The task is to find the biaxial strain in the (001) plane at which NaInO (P4/mmm) has a Fermi velocity of 6.071 ×10⁵ m/s, within 0.010 ×10⁵ m/s. Each trial is an r2SCAN calculation in VASP 6.6.1. It should be borne in mind that the atomic positions and cell shapes come from a prior relaxation with PBEsol. We are restricted to the settings -0.5, 0, +0.5 and +1 %, since runs are possible at these and at no others.

A first calculation at 0 % yields 6.172 ×10⁵ m/s. This is too high, and a single run cannot tell us which way to go, so a second run is made at +1 %. It gives 6.046 ×10⁵ m/s.

The runs at 0 % and +1 % bracket the target. A run at +0.5 %, inside that interval, yields 6.110 ×10⁵ m/s. The neighbouring settings +0.5 % and +1 % give results on either side of the target of 6.071 ×10⁵ m/s, and neither is within the tolerance. Of the two, +1 % comes closer, with 6.046 ×10⁵ m/s. If the result varied linearly between them, the target would be reached at about +0.80 %.